Searching crystals that contain iridium for a wanted mean nearest-neighbour distance

We look for a mean nearest-neighbour distance of 2.4288 Å, to within 0.0100 Å, among 9 crystals that contain iridium, calculating the candidates one by one with PET-OMat-S in UPET. The table below lists the known mean atomic mass of each candidate.

```
candidate          mean atomic mass (u)
AlIr (P3m1)                       109.6
IrRu4 (I4/mmm)                    119.3
CoNi2IrSi4 (Pm)                    60.1
PdPtIr2Si4 (Pm)                    99.8
Zr4Ir7Ge6 (Im-3m)                 126.2
Al3NiAgIr (P4mm)                   73.3
PtIrSi2 (Pmc2_1)                  110.9
CoIrMo6 (Pm-3)                    103.4
IrRu2WO8 (P2/m)                    58.8
```

Within crystals that contain iridium, earlier results show the mean atomic masses and mean nearest-neighbour distances mostly rising together, with a higher mean atomic mass usually meaning a larger mean nearest-neighbour distance. This is what guides our choice. AlIr goes first, with a mean nearest-neighbour distance of 2.5668 Å. To bring the result down, we choose PdPtIr2Si4, whose mean atomic mass is lower at 99.8 u. The calculation gives 2.4237 Å. With 2.4237 Å, PdPtIr2Si4 meets the target of 2.4288 Å, and the search ends after two runs.